# Choosing the biaxial strain in the (0001) plane that gives LiAlS2 (P3m1) a target strain normal to the plane

We want the biaxial strain in the (0001) plane that brings the strain normal to the plane of LiAlS2 (P3m1) to 1.742 %, with a tolerance of 0.200 %. To find it, we run calculations with WC in GPAW 26.7.0 at several settings. Keep in mind that results can be obtained for -3, -1.5, +1.5 and +3 % only, so those are the settings we can check.

The first run, at +3 %, gives -2.472 %. With the result too low, we use a piece of physics: a crystal that is stretched in a plane usually gets thinner across it. That puts the next setting at -1.5 %, and the calculation gives 1.186 %.

The direction was right, so we continue further, to -3 %. The result is 2.337 %. No setting meets the target. The neighbouring settings -3 % and -1.5 % give results on either side of 1.742 %, yet both miss the tolerance. Of the two, -1.5 % comes closest with 1.186 %. Drawing a straight line between them, we would expect the target at about -2.2 %.

All of the runs so far are collected in the following table, listed in the order they were made.

```
strain (%)  normal strain (%)
3                      -2.472
-1.5                    1.186
-3                      2.337
```